**Finding the pressure that gives TaNbSe3 (P2_1/m) a chosen lattice parameter b**

Calculations with PBE in SIESTA 5.4.2 are used to find the pressure at which the lattice parameter b of TaNbSe3 (P2_1/m) comes to 3.40 Å, within 0.01 Å. Only the settings 0, 2, 4 and 6 GPa are available for runs.

At 2 GPa, the first run yields 3.43 Å. Here the value is too high, and pressure usually shortens the lattice parameters. This points to 6 GPa as the next setting, which yields 3.38 Å. Drawing a straight line through the two latest points puts the target at roughly 4.4 GPa. At 4 GPa, the nearest available setting, the result is 3.40 Å. Since this falls within the tolerance, the search is complete after three runs.

The following table records each of these runs in sequence, from the first to the last.

```
pressure (GPa)  b (Å)
2                3.43
6                3.38
4                3.40
```